**Selecting from crystals of two elements by shear modulus**

There are 9 candidates, all of them crystals of two elements. We want one with a shear modulus of 228.62 GPa, accurate to 9.00 GPa. The calculations use LDA, run in VASP.

Earlier calculations give the mean nearest-neighbour distance of each candidate. The table below lists these values.

```
candidate             mean nearest-neighbour distance (Å)
InP (R-3m)                                         2.3714
NbB2 (P6/mmm)                                      1.9902
NbN (I4_1md)                                       2.1952
VRu (CsCl type)                                    2.5557
Cd2Si (antifluorite)                               2.7302
Be5Pt (F-43m)                                      2.1995
VFe (CsCl type)                                    2.4326
TiB2 (P6/mmm)                                      1.9363
NbN (rock salt)                                    2.1788
```

Among crystals of two elements, a larger mean nearest-neighbour distance mostly goes with a lower shear modulus. This is known from earlier results. It helps us choose the next candidate.

First we take InP. Its shear modulus is 33.13 GPa.

The last result lies below the target. We pick NbB2, since its mean nearest-neighbour distance of 1.9902 Å is smaller. Its result is 229.42 GPa.

The tolerance is met. We have found the crystal after two runs.